We sought, among 8 films that contain phosphorus, a crystal with an ionisation energy of 5.09 eV, within 0.02 eV. The ionisation energy was calculated for one candidate at a time with PW91 in GPAW 26.7.0. All calculations used structures that had been relaxed beforehand with PBEsol.

Each candidate's band gap is already known from earlier calculations, and the values are tabulated as follows.

| candidate | crystal structure | film | band gap (eV) |
|---|---|---|---|
| In2PN(110) | – | 8 Å, N at the surface | 0.214 |
| Li3PS4(100) | I-42m | 11.1 Å | 2.277 |
| GaInSbP(11-20) | R3m | 4.2 Å | 1.569 |
| AlInP2(11-20) | P3m1 | 18.0 Å | 1.315 |
| Ga2PN(100) | Pmn2_1 | 7.0 Å | 1.966 |
| Ga2AsP(11-20) | R3m | 7.8 Å | 1.151 |
| GaInBP3(11-20) | P3m1 | 7.5 Å | 0.958 |
| Al2SbP(11-20) | R3m | 8.2 Å | 0.926 |

Among films that contain phosphorus, a larger band gap has in earlier results mostly gone with a higher ionisation energy. The selection of candidates was guided accordingly.

1. The calculation for Al2SbP(11-20), the first candidate, gives 5.03 eV.
2. Being below the target, this result points to a larger band gap. GaInBP3(11-20), with 0.958 eV, was therefore calculated next and gives 5.08 eV.

This is the crystal sought, identified after two runs.